Goal: find the pressure at which PbS (rock salt) has a volume per atom of 25.3 Å³, give or take 0.4 Å³. Method: r2SCAN in the unnamed plane-wave code. For this check, the available settings are -1, 0, 3 and 30 GPa, so the answer has to come from one of those.

The first calculation, at 0 GPa, gives 26.6 Å³. Pressure lowers the volume per atom. Given that the value is too high, 3 GPa is the sensible next setting, and it gives 25.4 Å³. This one is inside the tolerance, and the search ends with two runs.